# Finding the strain along [1-100] under uniaxial stress at which InAgO2 (R-3m) attains a chosen uniaxial stress

This section concerns the strain along [1-100] under uniaxial stress needed for the uniaxial stress of InAgO2 (R-3m) to reach 3.177 GPa, within a tolerance of 0.300 GPa. I ran optB86b-vdW calculations in VASP at successive settings. Calculations can be carried out only at the following settings: -2.4, -1.2, +1.2 and +2.4 %.

My first run used +1.2 % and gave a value of 1.539 GPa.

The value obtained so far was too low. Since more stretching needs more tensile stress, I chose +2.4 % as the next setting, which gave 3.026 GPa.

This lies within the tolerance around the target of 3.177 GPa, so I ended the search after two runs.